## Finding the share of S replaced by Se at which PtSnS4 (single layer) has a given lattice parameter a

The task is to find the share of S replaced by Se at which PtSnS4 (single layer) has a lattice parameter a of 3.659 Å. A deviation of 0.008 Å is allowed. Each run is a calculation with MACE-MPA-0, done in MACE. A calculation is possible at 0, 25, 50, 75 and 100 %, but at no other setting.

The first setting is 100 %. The value there is 3.798 Å. Since the first run sits at the end of the range and gives a value that is too high, only one direction is open. We try 75 %. This gives 3.744 Å. The last two runs define a straight line. On it, the target lies at roughly 36 %. The closest setting we can use is 25 %, which gives 3.661 Å. That is within the tolerance, and no further run is needed.

The table below lists all runs described above, in the order in which they were made.

| share replaced (%) | a (Å) |
|---|---|
| 100 | 3.798 |
| 75 | 3.744 |
| 25 | 3.661 |